It is to be found which of 11 crystals that contain tin reaches a density of 5.222 g/cm³ to within 0.300 g/cm³. For this, PW91 calculations in SIESTA are run on one candidate at a time.

Known values of the mean atomic mass are available for every candidate, as listed here.

<table>
<tr><th>candidate</th><th>structure</th><th>mean atomic mass (u)</th></tr>
<tr><td>Sr2TiSnO6</td><td>P4/mmm</td><td>44</td></tr>
<tr><td>ZrSnPb2O6</td><td>R3m</td><td>72</td></tr>
<tr><td>CdSnS2</td><td>P4/mmm</td><td>74</td></tr>
<tr><td>Si2GeSnO8</td><td>P1</td><td>31</td></tr>
<tr><td>IrSn2</td><td>fluorite</td><td>143</td></tr>
<tr><td>Ag2AuSn</td><td>Amm2</td><td>133</td></tr>
<tr><td>Si5Ge5Sn2</td><td>Cm</td><td>62</td></tr>
<tr><td>HfSnO4</td><td>I4_1/a</td><td>60</td></tr>
<tr><td>PtSn</td><td>NiAs type</td><td>157</td></tr>
<tr><td>Si2GeSn2</td><td>R3m</td><td>73</td></tr>
<tr><td>CuAu3Sn4</td><td>C2/m</td><td>141</td></tr>
</table>

Among crystals that contain tin, a higher mean atomic mass has mostly been found together with a higher density in earlier results. The choice of the next candidate is guided by this. A first calculation was made for Si5Ge5Sn2, giving 4.172 g/cm³. The value is too low. The search moves to a higher mean atomic mass. For CdSnS2, with 74 u, the result is 5.402 g/cm³. The target is reached with CdSnS2, whose result is 5.402 g/cm³, after two runs.